For AlN (wurtzite), we search for the biaxial strain in the (11-20) plane that gives a band gap of 6.692 eV within 0.009 eV. The runs use DD-r2SCANH in VASP. Structural relaxation was done separately, with r2SCAN. Calculations are available only at -2.4, -1.6, -0.8 and 0 %.

We start at 0 %. This gives 6.552 eV. The search began at an end of the available settings. That result falls short of the target. The next candidate is -0.8 %, on the only side left. It yields 6.630 eV. A linear estimate from the last two runs gives about -1.44 %. We run at -1.6 %, the closest setting, and obtain 6.696 eV. This is within the tolerance of the target, so the search stops.